Among 10 crystals that contain niobium, we look for one whose basal-plane phonon-limited resistivity at 300 K is 16.26 μΩ cm, give or take 1.00 μΩ cm, using PBEsol in the unnamed code to calculate one candidate after another.

Each candidate's Fermi velocity has been calculated before. The values are as follows.

| candidate | structure | mean Fermi velocity (×10⁵ m/s) |
|---|---|---|
| NbS | WC type | 5.79 |
| TiNbAl2 | I-4m2 | 3.28 |
| Nb2Si | CdI2 type | 5.72 |
| NbN | NiAs type | 4.76 |
| NbB2 | P6/mmm | 8.29 |
| NbAl | I4_1/amd | 4.37 |
| Nb2Mo | P-3m1 | 5.59 |
| Nb2RuMo | P4/mmm | 4.04 |
| NbAlCuRh | P4mm | 4.05 |
| NbVBC | P3m1 | 5.32 |

A pattern from earlier results for crystals that contain niobium helps here: those whose Fermi velocity is higher mostly have a basal-plane phonon-limited resistivity at 300 K that is lower.

1. We begin with NbVBC. Its basal-plane phonon-limited resistivity at 300 K comes out as 13.83 μΩ cm.
2. Since the result is too low, the search turns to NbN, whose Fermi velocity is lower at 4.76 ×10⁵ m/s. Its result is 15.88 μΩ cm.

This is the crystal the search was looking for, found after two runs.